**Adjustment of biaxial strain in the (0001) plane to reach a set in-plane stress for WMoS4 (P-6m2)**

For WMoS4 (P-6m2), the biaxial strain in the (0001) plane giving an in-plane stress of 6.07 GPa, to within 0.70 GPa, was sought through a series of calculations with PET-OMat-S+D3(BJ) in UPET. The runs were restricted to the following settings: -3, -1.5, +1.5 and +3 %.

The run at −1.5 % came first and gave −4.28 GPa. The result up to this point was too low. Because more stretching needs more tensile stress, the setting was changed to +3 %. This gave 7.48 GPa. With the target between the values found at −1.5 % and +3 %, a run at +1.5 %, within that range, followed and gave 3.86 GPa. No setting met the tolerance. The target of 6.07 GPa fell between the results for the neighbouring settings +1.5 % and +3 %, yet both missed it. +3 % came closest, at 7.48 GPa. Linear interpolation between the two placed the target at about +2.4 %.